I want the pressure at which CaHfTiPbO6 (Pm) has a lattice parameter c of 8.09 Å, to within 0.01 Å. The runs are MACE-MPA-0 calculations in MACE. The settings available to me are 0, 3, 6 and 12 GPa, and no others.

The first setting I try is 0 GPa. Result: 8.18 Å.

Pressure usually shortens the lattice parameters. With the current value too high, that points me to 3 GPa, and the run there gives 8.13 Å.

A straight line through the last two runs reaches the target at about 5.4 GPa. The nearest available setting is 6 GPa, which gives 8.09 Å.

That is inside the tolerance, and I need no further runs.